### Biaxial strain in the (001) plane as a control of the density in ZrHf3O8 (P-42m)

We determine the biaxial strain in the (001) plane at which the density of ZrHf3O8 (P-42m) reaches 10.02 g/cm³, within 0.03 g/cm³, using r2SCAN calculations in VASP. Calculations are available only at -3.6, -2.4, -1.2 and 0 %.

Starting at 0 %, we obtain 9.48 g/cm³. The value so far is too low. Since stretching a crystal usually lowers its density, the next run used -1.2 %, which gave 9.65 g/cm³. A straight line through the two most recent points meets the target near -3.8 %. The run at -3.6 %, the nearest possible setting, yields 10.00 g/cm³. This result lies within the tolerance, which ends the search after three runs.